Looking through point defects in crystals that contain niobium for a given change in volume per atom

We're looking among 11 point defects in crystals that contain niobium for one with a change in volume per atom of 1.245 %, give or take 0.090 %. Each candidate is calculated with PBEsol in the unnamed code, one after the other. Each candidate's distance to the site's neighbours is already known from earlier calculations, and the table shows them.

| candidate | crystal structure | defect | mean distance to neighbours (Å) |
|---|---|---|---|
| LaNbO4 | I4_1/a | 25% Ce | 2.458 |
| Nb | bcc | Sb-doped, cell of 54 atoms | 2.896 |
| Nb3Te | Pm-3n | 6.25% Se | 2.882 |
| LiNbO3 | R3c | Er-doped, cell of 40 atoms | 2.120 |
| Ta2NbW5 | P2/m | 25% Hf | 2.797 |
| Ba2NbGaO6 | P4/mmm | F-doped, cell of 40 atoms | 2.205 |
| TaNb3Al12 | P2/m | Ga-doped, cell of 32 atoms | 2.814 |
| Nb2C | CdI2 type | Si-doped, cell of 27 atoms | 2.362 |
| HfNb3O8 | R-3m | 12.5% N | 2.122 |
| NbN | WC type | Sn-doped, cell of 36 atoms | 2.358 |
| Li2TaNbO6 | R3 | Zr-doped, cell of 40 atoms | 2.081 |

We can lean on what is known for point defects in crystals that contain niobium. There, those with a larger distance to the site's neighbours have mostly shown a smaller change in volume per atom, and this guides the choice.

1. So we try Ta2NbW5 with 25% Hf first, and the change in volume per atom is 0.808 %.
2. We're under the target, so the next candidate should have a smaller distance to the site's neighbours. LaNbO4 with 25% Ce has 2.458 Å, and it comes out at -0.779 %.
3. The rule of thumb doesn't hold for LaNbO4 with 25% Ce: the result got further from the target, so other things matter besides the distance to the site's neighbours. We're under the target, so the next candidate should have a smaller distance to the site's neighbours. Zr-doped Li2TaNbO6 has 2.081 Å, and it comes out at 1.213 %.

That is within the tolerance, so this crystal is the one we were looking for, found after three runs.